We look for the share of Ga replaced by In that gives GaAlN2 (P3m1) a density of 5.400 g/cm³, within 0.040 g/cm³. Each run is a PBE+D3 calculation in Quantum ESPRESSO 7.5. Runs were possible at a fixed set of settings only. These were 0, 33.3, 66.7 and 100 %.

A first calculation at 33.3 % gives 4.981 g/cm³.

That is too low. One run does not show which way to go, so we try 66.7 %. It gives 5.212 g/cm³.

A straight line through the last two runs hits the target at about 94 %. The nearest available setting is 100 %. It gives 5.404 g/cm³.

That meets the target of 5.400 g/cm³, so the search is over.